**Finding a crystal with a given ionisation energy among films with (11-20) faces**

Among 9 films with (11-20) faces, the one with an ionisation energy of 5.11 eV is to be found, to within 0.03 eV. The candidates are calculated one at a time in CP2K with PBE+D3(BJ). The structures were not relaxed in these calculations. They had already been relaxed with LDA. Before the search is started, the known values of band gap for the candidates are listed, taken from earlier calculations.

```
candidate         crystal structure   film  band gap (eV)
La2AlGaO6(11-20)                R-3  5.4 Å            3.4
Cd2TeS(11-20)                  P3m1  6.5 Å            1.9
ZnSiN2(11-20)                   R3m  9.1 Å            1.2
Hg3TeS2(11-20)                 P3m1  8.5 Å            0.7
LiBSe2(11-20)                  P3m1  5.3 Å            1.0
Hg2TeSe(11-20)                 P3m1  8.9 Å            0.8
ZnTe(11-20)                wurtzite  6.4 Å            1.9
GaInSb2(11-20)                  R3m  4.4 Å            1.1
Al4C3(11-20)                   R-3m  6.6 Å            1.4
```

From earlier results it is known that, for films with (11-20) faces, the ionisation energy is mostly higher when the band gap is larger. This rule, which is limited to films with (11-20) faces, is followed here.

First, La2AlGaO6(11-20) is calculated, and a value of 5.86 eV is found. A smaller band gap should bring the value down, so Cd2TeS(11-20) is chosen, with 1.9 eV. Its result is 5.55 eV. The value is too high. The next candidate is therefore Hg2TeSe(11-20), whose band gap of 0.8 eV is smaller, and 5.11 eV is found for it. Since the result is close enough to the target, 5.11 eV, this crystal is taken as the answer.